For LaAlO3 (cubic perovskite), the band gap depends on the biaxial strain in the (001) plane. The aim is to find the setting that gives 2.742 eV within a tolerance of 0.020 eV, and PBEsol calculations in PySCF are used for this. Only a limited set of settings is available for the calculations, namely -2.25, -1.5, -0.75 and 0 %.

The first run, at -1.5 %, gives 2.910 eV. The value exceeds the target, but one run does not show which way to go. A further run at 0 % is made, and 3.232 eV is obtained. From a linear estimate based on the last two results, the target should be reached near -2.28 %. The run is therefore made at -2.25 %, the closest setting available, and 2.739 eV is obtained. The result agrees with the target within the tolerance, so the search is stopped after three runs.